Searching among crystals that contain arsenic for a chosen Young's modulus

The question is which of 12 crystals that contain arsenic has a Young's modulus within 3.0 GPa of 120.0 GPa. Calculations with PET-MAD-S 1.6 in UPET are made for one candidate after another.

Earlier calculations provide the mean nearest-neighbour distance of the candidates. The following table summarises them.

```
candidate	structure	mean nearest-neighbour distance (Å)
Al2In4SbAs3P2	P1	2.49
BaSrCdAs2	P3m1	3.01
Al4SbAs2P	Pmm2	2.45
AlGa2As2N	I-4m2	2.25
AlGa5As6	P31m	2.46
In8Sb3As2P3	P3m1	2.64
Al8Bi4As3P	R3m	2.52
GaAlAs2	R3m	2.46
Ta3Nb3AsP5	Cm	2.53
GaBSbAs	Pmm2	2.28
Al4GaAs2P3	Imm2	2.39
GaIn2Sb2As	C2/m	2.81
```

Among crystals that contain arsenic, a larger mean nearest-neighbour distance mostly goes with a lower Young's modulus, as earlier results show. The search uses this to choose the next candidate.

In8Sb3As2P3 is calculated first. The result is 63.7 GPa. Since the result is too low, Al4GaAs2P3 is chosen next for its smaller mean nearest-neighbour distance of 2.39 Å. It yields 110.8 GPa. Line through the last two results: mean nearest-neighbour distance ≈ 2.34 Å. Nearest candidate left is GaBSbAs at 2.28 Å. It gives 132.3 GPa. The search closes here without a result. The rule that guided it, applied to the values obtained, calls for a mean nearest-neighbour distance from 2.28 Å to 2.39 Å. No untried candidate lies in that range. Of the crystals computed, Al4GaAs2P3 came closest, with 110.8 GPa.